The goal is to find, among 13 hafnium-doped crystals that contain oxygen, a crystal whose change in volume per atom is 2.16 % to within 0.10 %. The change in volume per atom was computed with PBEsol in VASP 6.6.1, candidate by candidate.

These are the distance to the site's neighbours values from earlier calculations, one per candidate:

```
candidate   crystal structure                      defect  mean distance to neighbours (Å)
Zr3TiO8                 I-42m  Hf-doped, cell of 48 atoms                             2.18
BaSrTi2O6                Pmm2  Hf-doped, cell of 40 atoms                             2.05
YAlO3                     R32  Hf-doped, cell of 40 atoms                             2.13
ZrTi3O8                    Pm  Hf-doped, cell of 24 atoms                             2.00
Li2NbBiO6                 R-3  Hf-doped, cell of 40 atoms                             2.05
KLaO2                    R-3m  Hf-doped, cell of 28 atoms                             2.13
WO3                    P4/ncc  Hf-doped, cell of 32 atoms                             2.03
ScAlO3                   Pnma  Hf-doped, cell of 40 atoms                             2.23
NbAlO4                   C2/m  Hf-doped, cell of 36 atoms                             2.06
BaSrZrTiO6                I-4  Hf-doped, cell of 40 atoms                             2.07
NaScSe2O6                Pnma  Hf-doped, cell of 40 atoms                             2.08
PbTiO3                   P4mm  Hf-doped, cell of 30 atoms                             2.03
Sc2Si2O7                 C2/m  Hf-doped, cell of 33 atoms                             2.09
```

Looking at earlier results for hafnium-doped crystals that contain oxygen, those with a larger distance to the site's neighbours tend to have a smaller change in volume per atom. I used that to pick candidates.

I started with Hf-doped Zr3TiO8, which gives -0.21 %. The value falls short, so the search moves to a smaller distance to the site's neighbours. Hf-doped Sc2Si2O7, with 2.09 Å, comes out at 1.07 %. Going by a straight line through the last two results, the target sits at roughly 2.01 Å in distance to the site's neighbours. Next is Hf-doped ZrTi3O8 (2.00 Å), the closest match left, at 2.60 %. That's above the target. Next is Hf-doped WO3, whose distance to the site's neighbours is larger at 2.03 Å, and it gives 2.15 %. This crystal fits 2.16 %, which means the search is over after four runs.